At which biaxial strain in the (0001) plane does the minimum direct gap of ZnCd2Te3 (P3m1) reach 0.549 eV, within 0.005 eV? You answer this with PBEsol calculations in Quantum ESPRESSO. You can run the calculation only at -3.6, -2.4, -1.2 and 0 %.

A first calculation at 0 % gives 0.637 eV.

The first value is too high, and the setting behind it already lies at the edge of the range. The remaining candidates all lie on one side, and -1.2 % comes next. It yields 0.627 eV.

The last step went the right way but not far enough, so the next run goes further, to -3.6 %. It gives 0.546 eV.

With this result the search is complete.